### Screening films with (11-20) faces by electron affinity

Among 9 films with (11-20) faces, we look for an electron affinity of 3.365 eV with a tolerance of 0.070 eV. The electron affinity of each candidate is calculated with PBEsol in GPAW, one at a time.

The table below lists the band gap for each candidate. These values come from earlier calculations.

| candidate | crystal structure | film | band gap (eV) |
|---|---|---|---|
| Al2O3(11-20) | R3m | 9.0 Å | 3.35 |
| SiGe3(11-20) | R3m | 4.0 Å, H-capped | 2.00 |
| Zn2SeS(11-20) | P3m1 | 7.8 Å | 2.42 |
| CaBe2As2(11-20) | P-3m1 | 7.7 Å | 1.29 |
| GaInSb2(11-20) | P3m1 | 11.1 Å | 0.80 |
| PtTeS(11-20) | P3m1 | 3.8 Å | 0.64 |
| InN(11-20) | wurtzite | 5.3 Å | 0.42 |
| Si3C(11-20) | P3m1 | 6.7 Å | 0.15 |
| GaP(11-20) | wurtzite | 9.6 Å | 1.58 |

To decide which candidate to try, we use what is known about films with (11-20) faces. Earlier results show that those with a larger band gap mostly have a smaller electron affinity.

First, PtTeS(11-20) is calculated. The result is an electron affinity of 3.949 eV.

The result is above the target. The next choice is a crystal with a larger band gap: GaP(11-20), at 1.58 eV. It gives 3.871 eV.

Too high. Following the rule of thumb, we pick Zn2SeS(11-20), with a larger band gap of 2.42 eV. The result is 3.595 eV.

Linear estimate from the last two results: band gap about 3.12 eV. The nearest remaining candidate, Al2O3(11-20) at 3.35 eV, gives 3.396 eV.

The result lies within the tolerance around the target, which makes this crystal the answer to the search.